Calculations with PBEsol, run in VASP, were set up to find the biaxial strain in the (001) plane at which the maximum zone-centre phonon frequency without LO shift of Ta2O5 (Pbam) reached 1025.2 cm⁻¹, give or take 1.0 cm⁻¹. Only a fixed set of settings was available for the simulations: -3, -2, -1 and 0 %.

The search began at −1 %, which gave 1018.5 cm⁻¹. Too low, and with only one point the direction was unknown. A second run at −2 % gave 1025.3 cm⁻¹. With that, the target of 1025.2 cm⁻¹ was met, and the search stopped. An interpolation between the runs put the exact value of 1025.2 cm⁻¹ at about −1.99 %.